### Finding the strain along [100] under uniaxial stress that gives Ti2Ni2Si3Ge (Pm) its target volume per atom

At which strain along [100] under uniaxial stress does the volume per atom of Ti2Ni2Si3Ge (Pm) hit 14.079 Å³, within 0.004 Å³? We find out by running PBE calculations in VASP. The choice is restricted to the settings we can actually run, which are -2, -1, 0, +1 and +2 %.

We start at +1 % and get 14.147 Å³. So far the result is too high. We know that stretching a crystal usually gives it more volume, so that points to −1 % as the next setting. It gives 14.087 Å³. The step helped but did not reach the target, so the next run goes further, to −2 %. It comes out at 14.068 Å³. Between −2 % and −1 % the result crosses 14.079 Å³, but there is no setting in between, and neither end is close enough. We report −1 %, which gives 14.087 Å³. A linear estimate places the target near −1.4 %.